The aim of this part was to find the pressure at which the band gap of PbAs2O6 (P-31m) reached 3.67 eV, within 0.01 eV. To answer this, calculations were run with GLLB-SC in GPAW. The crystal structures used here had been relaxed beforehand with PBEsol. Runs were possible only at the settings 0, 2.5, 5, 7.5 and 10 GPa, so the calculations were limited to these values.

The search began at 7.5 GPa, with a result of 3.53 eV. The value was below the target. Since one run could not show the direction, a second run was made at 5 GPa, which gave 3.58 eV. A straight line through the last two runs reached the target at about 0.5 GPa. The nearest available setting was 0 GPa, which gave 3.68 eV. Since this lay within the tolerance, no further runs were needed, and three runs had been made in total.